Finding the biaxial strain in the (001) plane at which Ba2TiSnO6 (P4/mmm) reaches a target volume per atom

For Ba2TiSnO6 (P4/mmm), the biaxial strain in the (001) plane is sought at which the volume per atom comes to 13.639 Å³, with a tolerance of 0.030 Å³. Each run is a PBE calculation in Quantum ESPRESSO 7.5. Calculations are available only at -3, -2, -1 and 0 %.

The first run, at -3 %, gives 13.318 Å³. It is known that stretching a crystal usually gives it more volume. Given a result that is too low, the search continued with -2 %, which gave 13.481 Å³.

A linear estimate from the last two runs places the target near -1.0 %. The closest setting that can be used is -1 %, and it yields 13.652 Å³. With this result inside the tolerance, the search is complete.